## Selecting from crystals of space group R-3m by linear thermal expansion coefficient at 300 K

We have 16 crystals of space group R-3m and want one with a linear thermal expansion coefficient at 300 K of 9.1 ×10⁻⁶/K, give or take 0.7 ×10⁻⁶/K. The linear thermal expansion coefficient at 300 K is obtained from PET-OMAD-S calculations in UPET 0.3.1, for one candidate after another. The following table collects the bulk modulus of the candidates, as found in earlier calculations.

| candidate | bulk modulus (GPa) |
|---|---|
| Y2MgB6 | 149.91 |
| Lu2YB6 | 205.55 |
| ZrTiN2 | 242.47 |
| TlBiS2 | 43.02 |
| Mg2PI | 46.48 |
| LiYSe2 | 42.73 |
| GaInO2 | 131.69 |
| NbV2B6 | 252.83 |
| Nb2VB6 | 245.32 |
| NaTiS2 | 63.54 |
| LuTlSe2 | 40.62 |
| CdGeN2 | 183.00 |
| RbScSe2 | 42.12 |
| CaSi2 | 62.21 |
| TaAl2B6 | 214.81 |
| NaSbN2 | 104.46 |

We choose with a rule drawn from earlier results for crystals of space group R-3m: a higher bulk modulus mostly means a smaller linear thermal expansion coefficient at 300 K.

The first candidate is LuTlSe2, with a linear thermal expansion coefficient at 300 K of 12.3 ×10⁻⁶/K. Too high. The next candidate, NaTiS2, has a higher bulk modulus (63.54 GPa) and gives 15.6 ×10⁻⁶/K. The result for NaTiS2 runs against the guide and away from the target, which shows that the bulk modulus alone does not settle the matter. The search continues. To bring the value down, we pick GaInO2, whose bulk modulus of 131.69 GPa is higher. This yields 8.6 ×10⁻⁶/K. The search is therefore over: this crystal meets the requirement.